## Selecting one of the films with (11-20) faces by its surface energy

Target: a surface energy of 1.003 J/m², within 0.020 J/m². Candidates: 10 films with (11-20) faces. Each is calculated with Stillinger-Weber in LAMMPS, one at a time.

The mean nearest-neighbour distance of each candidate is known from earlier calculations:

| candidate | crystal structure | film | mean nearest-neighbour distance (Å) |
|---|---|---|---|
| Zn2TeS(11-20) | R3m | 8.2 Å | 2.430 |
| Zn4HgS5(11-20) | R3m | 7.7 Å | 2.358 |
| ZnCd3Se2S2(11-20) | R3m | 10.3 Å | 2.485 |
| Cd2Hg2Te3Se(11-20) | R3m | 11.6 Å | 2.731 |
| ZnCdSe2(11-20) | P3m1 | 10.3 Å | 2.493 |
| ZnS(11-20) | wurtzite | 7.7 Å | 2.339 |
| Cd5SeS4(11-20) | R3m | 8.5 Å | 2.534 |
| CdHgSeS(11-20) | R3m | 8.6 Å | 2.559 |
| GaN(11-20) | wurtzite | 14.3 Å | 1.954 |
| Zn3Cd2SeS4(11-20) | R3m | 7.9 Å | 2.407 |

Among films with (11-20) faces, earlier results link a larger mean nearest-neighbour distance to a lower surface energy in most cases. We use this to choose.

First candidate: Cd5SeS4(11-20). Result: 0.882 J/m².

Too low. Next is ZnCd3Se2S2(11-20), whose mean nearest-neighbour distance is smaller at 2.485 Å. The result is 0.838 J/m².

The result for ZnCd3Se2S2(11-20) moved away from the target, against the rule of thumb. The mean nearest-neighbour distance is not all that counts. The search continues. To bring the value up, a crystal with a smaller mean nearest-neighbour distance is chosen. This is Zn2TeS(11-20) (2.430 Å), which gives 0.796 J/m².

This goes against the rule of thumb: Zn2TeS(11-20) moved the value away from the target. So the mean nearest-neighbour distance alone does not decide it. We continue. To bring the value up, a crystal with a smaller mean nearest-neighbour distance is chosen. This is Zn4HgS5(11-20) (2.358 Å), which gives 1.041 J/m².

The value is above the target, so we pick a larger mean nearest-neighbour distance. Zn3Cd2SeS4(11-20) has 2.407 Å and gives 0.990 J/m².

This crystal matches the target. No further candidates are needed.